At what biaxial strain in the (110) plane is the density of InAgSe2 (I-42d) equal to 5.729 g/cm³, within 0.004 g/cm³? We settle this with PET-OMAD-S calculations in UPET. Only the settings -0.5, 0, +0.5 and +1 % can actually be computed here.

At 0 %, the first result is 5.786 g/cm³. So far the result is too high. We know that stretching a crystal usually lowers its density. That points us to +0.5 %, and this run gives 5.758 g/cm³. The last two runs, joined by a straight line, point to roughly +1.02 %. We take +1 %, the nearest option, which gives 5.731 g/cm³. That meets the target, so we stop after three runs.